## Finding the share of As replaced by P at which AlAs (wurtzite) attains a target lattice parameter c

Calculations with GPAW at the PBEsol level were used to find the share of As replaced by P for which the lattice parameter c of AlAs (wurtzite) lies within 0.010 Å of 6.470 Å. I could run the calculations only at the following settings: 0, 25, 50, 75 and 100 %.

The starting point was 25 %, where the value came out as 6.528 Å. The value was too high. Since one run alone does not indicate the direction, a second run followed at 75 %, giving 6.405 Å. According to a linear estimate, the target lies at about 49 %. The run at 50 %, as close to this as the settings allow, gave 6.466 Å. This is within the tolerance, so the search ended there after three runs.